Among 9 films that contain lanthanum, we look for an ionisation energy of 5.5 eV. A deviation of up to 0.1 eV is accepted. Candidates are calculated one by one with LDA, using CP2K. These calculations start from structures relaxed with PBEsol.

Earlier calculations give the band gap of each candidate:

| candidate | crystal structure | film | band gap (eV) |
|---|---|---|---|
| La2ScInO6(010) | P2_1/c | 11.3 Å | 2.7 |
| LaYSc2O6(010) | Cm | 3.5 Å | 2.8 |
| La2YCu3O6(110) | C2/m | 7.2 Å | 2.3 |
| La2MgTiO6(010) | P2_1/c | 5.6 Å | 3.2 |
| KLaTiO4(100) | P4/nmm | 9.5 Å | 2.4 |
| La5As4P(100) | Immm | 4.3 Å | 0.8 |
| NaLaCd4P4(100) | P2/m | 7.0 Å | 0.9 |
| KLaTi2O6(100) | I-42m | 8.2 Å | 2.3 |
| LaSO(110) | Cmce | 8.0 Å | 1.8 |

In films that contain lanthanum, band gap and ionisation energy mostly rise together: a larger band gap goes with a higher ionisation energy. Earlier results show this, and we use it here.

We start with NaLaCd4P4(100). The result is 4.6 eV. Too low. We move to a larger band gap and pick LaSO(110), whose band gap is 1.8 eV. This gives 3.7 eV. For LaSO(110), the value moved the wrong way. The band gap alone does not decide the result. We continue. Since the result is too low, we choose a crystal with a larger band gap. This is La2MgTiO6(010), at 3.2 eV. Its result is 5.5 eV. The result is within the tolerance of the target. We have found the crystal.